### Screening crystals that contain niobium for a target elastic constant C12

One of 12 crystals that contain niobium is wanted whose elastic constant C12 is 154.0 GPa within 5.0 GPa. The elastic constant C12 comes from PET-MAD-S 1.6 runs in UPET, one crystal per run. For every candidate, the mean nearest-neighbour distance is already available from previous calculations and is listed below.

| candidate | structure | mean nearest-neighbour distance (Å) |
|---|---|---|
| TiNbPtRu | P4mm | 2.6681 |
| NbPtRh2 | P4/mmm | 2.7437 |
| Ta4NbP5 | P-6m2 | 2.5301 |
| NbVCN | P3m1 | 2.1228 |
| TiTa2Nb3N6 | P3m1 | 2.2068 |
| HfTiNbN3 | I4mm | 2.1453 |
| NbAl5 | P6_322 | 2.7927 |
| TaNbN2 | P4/mmm | 2.2028 |
| HfTa2Nb2C5 | R-3m | 2.2406 |
| TiNb5N6 | R32 | 2.1894 |
| HfTi4NbC6 | P3m1 | 2.1995 |
| TaNbC2 | P321 | 2.1429 |

In earlier results for crystals that contain niobium, mean nearest-neighbour distances and elastic constants C12 mostly move in opposite directions: a larger mean nearest-neighbour distance, a lower elastic constant C12. The selection follows this trend.

First run: HfTa2Nb2C5, giving 134.2 GPa.

The value falls short of the target, so the next candidate has a smaller mean nearest-neighbour distance. HfTiNbN3, at 2.1453 Å, gives 223.5 GPa.

A straight line through the last two results gives a target mean nearest-neighbour distance of about 2.2195 Å. TiTa2Nb3N6, at 2.2068 Å, is the closest one left and yields 123.6 GPa.

From the last two results, a linear estimate puts the target near a mean nearest-neighbour distance of 2.1881 Å. The next candidate is therefore TiNb5N6, with 2.1894 Å. It gives 152.0 GPa.

This is the crystal that was looked for. Total: four runs.